### Target minimum direct gap among crystals of two elements

This search looked among 12 crystals of two elements for one with a minimum direct gap of 3.6 eV, within 0.2 eV, calculating one candidate after another with WC in Elk. Before these calculations, the structures had been relaxed with r2SCAN.

Known values of the mean atomic mass for the candidates were as follows:

```
candidate             mean atomic mass (u)
Ca2Ge (antifluorite)                 50.93
Li2O (antifluorite)                   9.96
MgS2 (R-3m)                          29.48
BiF3 (Fm-3m)                         66.49
InF3 (ReO3 type)                     42.95
PtS (P4_2/mmc)                      113.57
GeO2 (rutile)                        34.88
SbF3 (Fm-3m)                         44.69
ZrO2 (fluorite)                      41.07
MgTe (NiAs type)                     75.95
NaCl (rock salt)                     29.22
Cu2S (Pn-3m)                         53.05
```

Among crystals of two elements, earlier results had shown that the minimum direct gap was mostly smaller where the mean atomic mass was higher. The candidates were picked with this in mind.

The first candidate was InF3, with a minimum direct gap of 4.3 eV.

The value was above the target. A higher mean atomic mass was needed, and Cu2S, at 53.05 u, gave 1.4 eV.

By a straight line through the last two points, the target lay at a mean atomic mass of about 45.39 u. Among the remaining candidates SbF3 was nearest (44.69 u) and gave 3.5 eV.

This crystal met the target within the tolerance, so the search ended here.